Selecting from crystals that contain carbon by formation energy

Among 12 crystals that contain carbon, one with a formation energy of 0.77 eV/atom, within 0.03 eV/atom, is sought. The formation energy is obtained with rVV10 in VASP 6.6.1, one candidate per run. Each candidate's mean atomic mass is known beforehand and is given in the table below.

| candidate | structure | mean atomic mass (u) |
|---|---|---|
| Si3Ge2Sn2C3 | P3m1 | 50.3 |
| CuH12C4N20F2 | P4nc | 11.3 |
| InAuB2C2 | P-3m1 | 59.6 |
| GeSn4C3 | P3m1 | 72.9 |
| H3CCl | P2_1/c | 10.1 |
| HfSi3Ge2C2 | P3m1 | 54.0 |
| PTeH2C8F3 | P-1 | 20.9 |
| TaSi3Ge2C2 | P3m1 | 54.3 |
| PH2SeC8F3 | P-1 | 17.7 |
| H6Se4C13 | P-1 | 20.8 |
| Si3GeSnC3 | P3m1 | 39.0 |
| Nb2Si4C5 | R-3m | 32.6 |

To steer the search, the trend from earlier results for crystals that contain carbon is used. Where the mean atomic mass is higher, the formation energy is mostly higher as well.

1. Si3Ge2Sn2C3 is calculated first and gives 0.34 eV/atom.
2. The value falls short of the target, so the search moves to a higher mean atomic mass. InAuB2C2, at 59.6 u, gives 0.41 eV/atom.
3. The result is too low, so the next candidate has a higher mean atomic mass: GeSn4C3, at 72.9 u. It gives 0.75 eV/atom.

At 0.75 eV/atom, GeSn4C3 reaches the target. In total, three runs were needed.